Using PBE in VASP 6.6.1, I look for the biaxial strain in the (001) plane at which the density of MgO (rock salt) equals 3.44 g/cm³, within 0.01 g/cm³. For this exercise, runs are possible at -1.2, 0, +1.2 and +2.4 % only.

At +2.4 %, the first result is 3.38 g/cm³.

The value so far is too low. Since stretching a crystal usually lowers its density, I know which side to search on, and I try +1.2 % next. It gives 3.44 g/cm³. This is within the tolerance of the target, so I stop here after two runs.